The question here is at which pressure the volume per atom of Cd2SbBr (P3m1) reaches 27.188 Å³, within 0.300 Å³. We answer it with PBE+D3(BJ) calculations in VASP. The available settings are 0, 2, 4 and 8 GPa, and no others can be run.

We start at 0 GPa and get 30.151 Å³.

Running 4 GPa next gives 27.341 Å³. The choice of side comes from the fact that pressure lowers the volume per atom, and the value before it was too high. That lands within the tolerance, so we are done after two runs.